### Screening films with (11-20) faces for a target surface energy

Which of 13 films with (11-20) faces has a surface energy of 0.572 J/m², within 0.060 J/m²? We calculate the surface energy one candidate at a time with r2SCAN in VASP 6.6.1. For each candidate, the mean nearest-neighbour distance is already known from earlier calculations:

| candidate | crystal structure | film | mean nearest-neighbour distance (Å) |
|---|---|---|---|
| ZnIn4P4S(11-20) | R3m | 8.2 Å | 2.451 |
| NaS(11-20) | P6_3/mmc | 11.2 Å | 2.462 |
| TaSi2C3(11-20) | P3m1 | 7.0 Å | 1.794 |
| ZnCdTe2(11-20) | P3m1 | 4.4 Å | 2.621 |
| MgCdTe2(11-20) | P3m1 | 4.6 Å | 2.741 |
| ScGaN2(11-20) | P3m1 | 5.0 Å | 1.935 |
| Si3Ge4C(11-20) | P3m1 | 9.4 Å | 2.201 |
| CoNiSi4(11-20) | R-3m | 3.8 Å | 2.275 |
| ZrVC2(11-20) | R-3m | 9.3 Å | 2.045 |
| ZnCuTe2(11-20) | P3m1 | 8.3 Å | 2.531 |
| GaAgO2(11-20) | R-3m | 4.5 Å | 1.921 |
| AuPt(11-20) | WC type | 5.6 Å | 2.615 |
| Mg3Se2S(11-20) | P3m1 | 6.2 Å | 2.448 |

Since earlier results for films with (11-20) faces mostly pair a larger mean nearest-neighbour distance with a lower surface energy, we choose candidates accordingly. The first candidate is ZnCdTe2(11-20), with a surface energy of 0.209 J/m². The value is too low, and NaS(11-20), having a smaller mean nearest-neighbour distance of 2.462 Å, is therefore examined. It gives 0.471 J/m². The last two results point, on a straight line, to a mean nearest-neighbour distance of about 2.401 Å. The nearest remaining crystal is Mg3Se2S(11-20), with 2.448 Å, giving 0.596 J/m². This is the crystal we were after, which completes the search.